Problem: which of the 9 films that contain oxygen has an electron affinity of 4.27 eV, to within 0.10 eV? The electron affinity is calculated with PBE in GPAW 26.7.0, one candidate at a time.

The candidates and their band gaps, as found in earlier calculations, are given in the table.

```
candidate       crystal structure                   film  band gap (eV)
NaAlO2(010)                Pna2_1                  7.1 Å           3.00
MgZnO2(100)                  Ama2                 11.5 Å           1.85
BaSrZr2O6(100)              I-42m                  5.9 Å           3.55
LuYO3(11-20)                 P3m1                  5.5 Å           2.15
BiSbO4(010)                  Cmmm                  3.7 Å           0.63
ScInO3(0001)                  R-3                  9.7 Å           2.79
MgZn5O6(10-10)               P31m                  4.9 Å           1.88
Ba2TaBiO6(010)               C2/m                  9.1 Å           0.96
TiO2(100)                       –  9 Å, O at the surface           2.43
```

Earlier results suggest that, for films that contain oxygen, a larger band gap usually comes with a smaller electron affinity, so we choose accordingly.

1. Starting with BiSbO4(010), the calculated electron affinity is 5.54 eV.
2. Above target, so the next candidate has a larger band gap. This is MgZn5O6(10-10), at 1.88 eV, giving 4.27 eV.

We have found the crystal matching 4.27 eV, after two runs.